Among 14 crystals of three elements, one with a refractive index of 1.76 (tolerance 0.03) is sought. Each candidate is calculated separately, PBE in VASP 6.6.1. The candidates and their minimum direct gaps, as found in earlier calculations, are as follows.

```
candidate	minimum direct gap (eV)
SrCN2 (R-3m)	4.17
AlInO3 (P6_3/mmc)	2.45
CsAg3O2 (P-3m1)	1.48
TiGeO3 (P4mm)	2.66
HfSiO4 (P2_1/m)	4.76
Al5InN6 (R32)	2.14
KNaF2 (R-3m)	5.92
Ga3AlN4 (Pm)	2.22
LiAgF2 (P3m1)	1.83
Cs2SnCl6 (Fm-3m)	2.67
Na6BrCl5 (Cmmm)	4.80
CaSb2O6 (P-31m)	3.01
NaAgCl2 (R-3m)	2.57
SiGeO4 (P-42_1m)	2.63
```

The choice of candidates follows a trend seen earlier for crystals of three elements. Those with a larger minimum direct gap mostly have a lower refractive index. The first candidate is AlInO3. Its refractive index comes out as 1.99. Too high. CaSb2O6, whose minimum direct gap is 3.01 eV, is larger in minimum direct gap and gives 1.89. Drawing a straight line through the last two results gives about 3.74 eV for the minimum direct gap. Of those left, SrCN2 (4.17 eV) is nearest: 1.77. This crystal is the one that was looked for, and the search ends.